At which biaxial strain in the (10-10) plane does the maximum zone-centre phonon frequency without LO shift of WS2 (R3m) reach 433.3 cm⁻¹ within 0.4 cm⁻¹? Determined by calculations with PBE+D3(BJ) in VASP 6.6.1. Of all settings, only -2, -1, 0, +1 and +2 % can be used for runs.

The first run, at +2 %, gives 427.0 cm⁻¹. With the value from the extreme setting too low, the search moves inward to +1 %, which gives 429.1 cm⁻¹. A straight line through the last two runs reaches the target at about −1.0 %. The nearest available setting, −1 %, gives 433.5 cm⁻¹. The search is complete after three runs, as this result lies within tolerance.

Each run above, listed in sequence:

| strain (%) | max. phonon at Γ, no LO shift (cm⁻¹) |
|---|---|
| 2 | 427.0 |
| 1 | 429.1 |
| −1 | 433.5 |